Searching crystals of space group Cm for a target minimum optical phonon frequency

Using SevenNet with SevenNet-0, we go through 16 crystals of space group Cm, one at a time, to find a minimum optical phonon frequency of 59.6 cm⁻¹ within 3.0 cm⁻¹. The table below lists the bulk modulus for every candidate, taken from earlier calculations.

| candidate | bulk modulus (GPa) |
|---|---|
| Fe2CoPtB2 | 226 |
| VMoH | 242 |
| Ga4InSb4P | 43 |
| YAlGa2O6 | 138 |
| Zr2HfTiSi8 | 133 |
| ZnAl4CdO8 | 166 |
| MgCu3O4 | 116 |
| MoAsP | 141 |
| Al2NiCu | 136 |
| Si3Ge8Sn3 | 50 |
| Mg5SnO6 | 74 |
| AlGa2AsP2 | 75 |
| Hf8C3N3 | 206 |
| K3TaNb2O9 | 119 |
| MgZn2CdO4 | 116 |
| AlGa5As6 | 60 |

Among crystals of space group Cm, a higher bulk modulus has mostly gone with a higher minimum optical phonon frequency in earlier results, which helps us decide what to try. We start with Fe2CoPtB2, whose minimum optical phonon frequency comes out as 90.3 cm⁻¹. We need to come down, so we try a lower bulk modulus: MoAsP at 141 GPa, which gives 91.6 cm⁻¹. This time the rule of thumb fails: MoAsP takes us further from the target, which shows that the bulk modulus alone does not decide the outcome. We continue. With the result above the target, the next choice is AlGa5As6, which has a lower bulk modulus of 60 GPa. Its result is 58.3 cm⁻¹. That matches the target of 59.6 cm⁻¹, so this is the crystal we were looking for, found after three runs.